We want the bulk modulus of InN (wurtzite) to come to 142 GPa, give or take 1 GPa, and we look for the pressure that does this. Each run is a PBEsol calculation in VASP. Our choice is restricted to 0, 1.5, 3 and 6 GPa, because these are the only settings at which a run can be done.

At 0 GPa, the starting point, the result is 135 GPa. With the first run at one end of the range giving too low a value, the search can only continue toward the other end. The next step is 1.5 GPa, which yields 142 GPa. That is within the tolerance, and the search ends here.